## Adjusting the share of S replaced by Te to set the volume per atom of Zn2SeS (P-4m2)

The search concerned Zn2SeS (P-4m2): at which share of S replaced by Te would its volume per atom be 22.8 Å³, within 0.2 Å³? It was carried out with Stillinger-Weber in LAMMPS. Calculations could be performed at 0, 33.3, 66.7 and 100 %, and at these settings alone.

The search began at 100 %, where the value came out at 25.6 Å³.

The first run used the extreme setting at one end of the available range, and its value was already too high. Only settings on one side of it could therefore bring the value down, and the next run used 66.7 %, which gave 24.2 Å³.

A linear estimate from the last two runs placed the target near 33 %. The run was made at the nearest available setting, 33.3 %, and gave 22.8 Å³.

This lay within the tolerance of the target, and the search ended there after three runs.

The entries in the table below follow the sequence in which the calculations were performed.

| share replaced (%) | volume per atom (Å³) |
|---|---|
| 100 | 25.6 |
| 66.7 | 24.2 |
| 33.3 | 22.8 |